## Matching a required change in volume per atom within a set of phosphorus-doped crystals

The task is to find which of 11 phosphorus-doped crystals has a change in volume per atom of −1.010 %, within 0.200 %. The change in volume per atom is calculated with SevenNet-0+D3(BJ) in SevenNet, one candidate at a time.

The following table gives, for each candidate, the distance to the site's neighbours obtained in earlier calculations.

```
candidate  crystal structure                     defect  mean distance to neighbours (Å)
LiNbO2              P6_3/mmc  P-doped, cell of 32 atoms                           2.2794
TiSi2O6                   C2  P-doped, cell of 36 atoms                           2.2549
MgS                rock salt  P-doped, cell of 54 atoms                           2.5572
GaAs             zinc blende  P-doped, cell of 32 atoms                           2.3618
TiO2                P4_2/mnm  P-doped, cell of 24 atoms                           2.3610
HfS2               CdI2 type  P-doped, cell of 27 atoms                           2.5567
Sb4Te5Se                 R3m  P-doped, cell of 40 atoms                           2.7016
Sb2TeSe2                 R3m  P-doped, cell of 35 atoms                           2.8589
InSe                     R3m  P-doped, cell of 28 atoms                           2.5293
Hf2SeS3                 P3m1  P-doped, cell of 24 atoms                           2.5763
HfZn2O4               spinel  P-doped, cell of 28 atoms                           2.4059
```

Earlier results for phosphorus-doped crystals show that those with a larger distance to the site's neighbours mostly have a smaller change in volume per atom. This guides the choice of the next candidate.

For P-doped MgS, the first candidate, the calculation gives a change in volume per atom of 0.571 %. The result lies above the target. We therefore turn to a crystal with a larger distance to the site's neighbours, namely P-doped Hf2SeS3 (2.5763 Å), and obtain −0.130 %. Since the value is too high, the next candidate is P-doped Sb4Te5Se, with a larger distance to the site's neighbours of 2.7016 Å. Its result is −0.791 %. Too high. Following the rule of thumb, we choose P-doped Sb2TeSe2, whose distance to the site's neighbours of 2.8589 Å is larger, and find −1.048 %. This crystal satisfies the search, which ends here after four runs.